Which of 11 crystals of 5 elements has a formation energy of -2.1696 eV/atom, within 0.0800 eV/atom? To find out, we calculate the formation energy with PBE in GPAW 26.7.0, one candidate at a time.

Each candidate's mean atomic mass is known in advance, as the table shows:

| candidate | structure | mean atomic mass (u) |
|---|---|---|
| TaGePbBiO6 | F-43m | 76.6 |
| BaSrCrBiSe6 | F-43m | 96.0 |
| Ge2BiSbTe4Se | Cm | 118.4 |
| Mg4SiGeSn2O12 | R3 | 31.4 |
| BaTiSnPbO6 | P4/nmm | 60.7 |
| GaAuGeTeSe3 | P1 | 100.5 |
| Hf4Si2GeSnO16 | P-4m2 | 50.7 |
| Mg4ZnHg3Te6Se2 | Cm | 105.5 |
| Fe2PbAs2H2O10 | C2/m | 37.1 |
| Al2In2SbAs2P | Pmm2 | 73.3 |
| Cs2AgAuI3Cl3 | Amm2 | 105.8 |

Previous results give us a rule of thumb for crystals of 5 elements. When their mean atomic mass is higher, their formation energy is mostly higher too, and this guides the choice.

The first candidate is BaSrCrBiSe6, with a formation energy of -0.7662 eV/atom.

The result is above the target, so we turn to a crystal with a lower mean atomic mass, namely Hf4Si2GeSnO16 (50.7 u), which gives -2.7404 eV/atom.

A straight line through the last two results puts the target at a mean atomic mass of about 63.8 u. Of the crystals left, BaTiSnPbO6 comes closest, at 60.7 u, and it gives -2.2089 eV/atom.

This crystal fits the target of -2.1696 eV/atom, and the search ends here.